Finding a target mean nearest-neighbour distance among crystals that contain ruthenium

Using VASP with revTPSS, we calculate the mean nearest-neighbour distance of 8 crystals that contain ruthenium one at a time, until one reaches 2.1144 Å within 0.0200 Å. The table below lists the mean atomic mass of each candidate, which is already known.

| candidate | structure | mean atomic mass (u) |
|---|---|---|
| TiRuCN | R3m | 43.7 |
| PtRu2W | Amm2 | 145.3 |
| RuMo | CsCl type | 98.5 |
| NbRu | CsCl type | 97.0 |
| Ta3Al3Ru2 | Pmm2 | 103.2 |
| CoNiRu | Cm | 72.9 |
| BaCaRu2O6 | Amm2 | 47.6 |
| RuSi | CsCl type | 64.6 |

In earlier results for crystals that contain ruthenium, crystals whose mean atomic mass is higher mostly have a mean nearest-neighbour distance that is larger. This gives us a reasonable order in which to try the candidates.

We start the search with NbRu and obtain 2.7262 Å. This is too high, so we turn to a crystal with a lower mean atomic mass: TiRuCN, whose mean atomic mass is 43.7 u. It gives 2.0352 Å. The last two results give a linear estimate. The target should lie at a mean atomic mass of about 49.8 u. Among those left, BaCaRu2O6 is closest at 47.6 u. It yields 2.1088 Å. With this, the target of 2.1144 Å is met, and the search among the crystals ends.